At which pressure does the volume per atom of CaFe2S4 (I4_1/amd) reach 15.676 Å³, within 0.100 Å³? Calculations with PBE in the unnamed plane-wave code can answer this. Runs were possible at a fixed set of settings only. These were 0, 3, 6 and 9 GPa.

We start at 0 GPa. The result is 18.505 Å³. The current value is too high. Here the physics helps, since pressure lowers the volume per atom. The next setting is therefore 3 GPa. It gives 17.355 Å³.

A linear estimate from the last two results points to about 7.4 GPa. We run the closest setting, 6 GPa, and get 16.358 Å³. Fitting a straight line to the last two runs gives about 8.1 GPa. So the next run is at 9 GPa. It gives 15.629 Å³. The value is within the tolerance. No further runs are needed.